The search seeks, among 11 crystals that contain lead, one with a shear modulus of 42 GPa to within 3 GPa, calculating each candidate in turn with MACE-MPA-0 in MACE.

Earlier calculations provide the formation energy for every candidate, as shown below.

| candidate | formation energy (eV/atom) |
|---|---|
| SrPbSe2 (R-3m) | −1.310 |
| NbAlPb2O6 (P4/mmm) | −2.233 |
| Si3Sn3Pb4 (Cm) | 0.232 |
| GaPb2 (I4/mmm) | 0.046 |
| CsPbI2Cl (P4/mmm) | −1.323 |
| ZrRuPb2O6 (Fm-3m) | −1.845 |
| Ca6SnPbO2 (Fm-3m) | −1.649 |
| Mg3PbS4 (Pm-3m) | −1.040 |
| CeNi4Pb (Cmmm) | −0.178 |
| BaGe2PbO6 (Fm-3m) | −1.827 |
| BaCa2PbS (P4/mmm) | −1.010 |

The choice is guided by earlier results for crystals that contain lead, in which the shear modulus is mostly lower where the formation energy is higher.

The first calculation, of BaCa2PbS, yields 15 GPa.

Too low, so the search turns to a lower formation energy, choosing BaGe2PbO6 (−1.827 eV/atom), which gives 90 GPa.

A straight line through the last two results puts the target at a formation energy of about −1.304 eV/atom. Of those left, SrPbSe2 comes nearest (−1.310 eV/atom) and gives 24 GPa.

The last two results, joined by a straight line, point to a formation energy near −1.451 eV/atom. Among those left, CsPbI2Cl at −1.323 eV/atom is closest, and it gives 7 GPa.

The value for CsPbI2Cl runs against the expected trend, and formation energy alone does not determine the outcome. To raise the result, Ca6SnPbO2, with a lower formation energy of −1.649 eV/atom, is calculated next: 42 GPa.

The search ends here, as this crystal fulfils the requirement.